## The biaxial strain in the (010) plane at which MgWO4 (P2/c) reaches a chosen minimum direct gap

The task is to find the biaxial strain in the (010) plane at which MgWO4 (P2/c) has a minimum direct gap of 3.772 eV, to within 0.008 eV. The minimum direct gap is calculated with r2SCAN in VASP 6.6.1. We are restricted to runs at -3, -2, -1 and 0 %.

Starting at 0 %, we obtain 3.812 eV. Next comes -1 %, which gives 3.768 eV. It is chosen because the first run, made at the extreme setting, gave a value that was too high, so only settings on the opposite side are left to try. That result is close enough to 3.772 eV, and the search stops after two runs.